Among 13 crystals that contain vanadium, a crystal with a volume per atom of 13.923 Å³, within 0.200 Å³, was sought. Candidates were calculated one after another using LDA in VASP 6.6.1. Values of mean atomic mass, available in advance for all candidates, are listed here.

```
candidate  structure  mean atomic mass (u)
TaVSi2          Pmmm                    72
Hf2VIrO8        Cmm2                    61
VC         rock salt                    31
TaVGe           P3m1                   102
NbV4Si3       I4/mcm                    48
TiVSi2          Cmmm                    39
VSi3          I4/mmm                    34
Li2TaVO6        C2/m                    34
ScTaV2Re2       Imm2                   117
Hf2TiVO8        Pmmm                    49
V4MoSi3       I4/mcm                    48
TaNbVC3         I4mm                    60
NbVO4          P-6m2                    35
```

In earlier results for crystals that contain vanadium, a larger volume per atom was mostly found where the mean atomic mass was higher. This trend guided the search.

1. TiVSi2 was calculated first and gave 13.130 Å³.
2. The value was too low. The search moved to a higher mean atomic mass with NbV4Si3 (48 u), which gave 13.215 Å³.
3. Since the last result fell short of the target, TaNbVC3 was tried next, as its mean atomic mass of 60 u was higher. It gave 10.229 Å³.
4. The result for TaNbVC3 moved away from the target, against the rule of thumb, so mean atomic mass was not all that counted. The search continued. Being too low, the value called for a crystal with a higher mean atomic mass. TaVGe, at 102 u, was chosen and gave 15.698 Å³.
5. Being too high, the value called for a crystal with a lower mean atomic mass. TaVSi2, at 72 u, was chosen and gave 13.854 Å³.

This crystal met the tolerance, and the search ended with it. In total, five runs were made.